Which of the crystals of space group I4/mmm that contain rhodium had the density we wanted

Here the task was to find, among 8 crystals of space group I4/mmm that contain rhodium, a crystal with a density of 12.1 g/cm³ (tolerance 0.2 g/cm³). We worked through them one by one with PBE calculations in the unnamed plane-wave code.

The mean atomic mass of every candidate was already known and was listed as follows.

| candidate | mean atomic mass (u) |
|---|---|
| NaRh2 | 76 |
| RhC3 | 35 |
| AuRh2 | 134 |
| RhH2 | 35 |
| Sr3Rh | 91 |
| Rh2Ru | 102 |
| Rh | 103 |
| YRh4Ru2 | 100 |

Among crystals of space group I4/mmm that contain rhodium, earlier results showed a higher mean atomic mass mostly going with a higher density, and that guided which candidate we picked.

We started with NaRh2, which gave 7.5 g/cm³. With the result below the target, we chose AuRh2, which had a higher mean atomic mass at 134 u, and got 14.5 g/cm³. The linear estimate from the last two results gave a mean atomic mass of about 114 u for the target. Nearest among the rest was Rh, at 103 u, with a result of 12.2 g/cm³. So this crystal was the one, and the search ended.